To find the biaxial strain in the (001) plane giving MoGe2 (I4/mmm) a strain normal to the plane of 0.449 % (tolerance 0.050 %), a series of PBE calculations was run in CP2K 2026.2. Runs are limited to -1, -0.5, +0.5 and +1 %.

A first calculation at +1 % yields -0.430 %.
So far the value is too low. It is known that a crystal that is stretched in a plane usually gets thinner across it. The next setting is therefore -0.5 %, which gives 0.236 %.
A straight line through the last two points meets the target at about -0.98 %, so the next run is at -1 %, the nearest available setting. It gives 0.481 %.
This is within the tolerance, and the search ends.